We have 9 crystals of space group F-43m that contain copper, and we want to find one with a density of states near the Fermi level of 0.403 states/eV per atom, within 0.030 states/eV per atom. The density of states near the Fermi level is calculated with WC in SIESTA 5.4.2, one candidate at a time. The following table gives one value per candidate: its mean nearest-neighbour distance, as found in earlier calculations.

```
candidate  mean nearest-neighbour distance (Å)
KCuWCl6                                  2.555
CuAgPdBi                                 2.847
AlCu2Mo                                  2.583
CuAgPtSn                                 2.758
CuAgPdSb                                 2.788
NiCuAgSn                                 2.686
CuSO4                                    1.563
AlNiCu2                                  2.477
InCu2Ag                                  2.711
```

Earlier results for crystals of space group F-43m that contain copper show that those with a larger mean nearest-neighbour distance mostly have a lower density of states near the Fermi level. We can use this to guide our choice among the candidates.

We begin the search with KCuWCl6. The result is 0.753 states/eV per atom. Since the value exceeds the target, the next candidate should have a larger mean nearest-neighbour distance. The calculation for CuAgPdBi, whose mean nearest-neighbour distance is 2.847 Å, gives 0.269 states/eV per atom. The last two results define a straight line, and that line meets the target at a mean nearest-neighbour distance of about 2.766 Å. Of the remaining candidates, CuAgPtSn, with 2.758 Å, is the best match. It gives 0.331 states/eV per atom. Joining the last two results with a straight line points to a mean nearest-neighbour distance near 2.655 Å. We choose NiCuAgSn, whose mean nearest-neighbour distance of 2.686 Å is closest, and get 0.400 states/eV per atom. This falls within the tolerance, so the search is complete after four runs, and this crystal is our answer.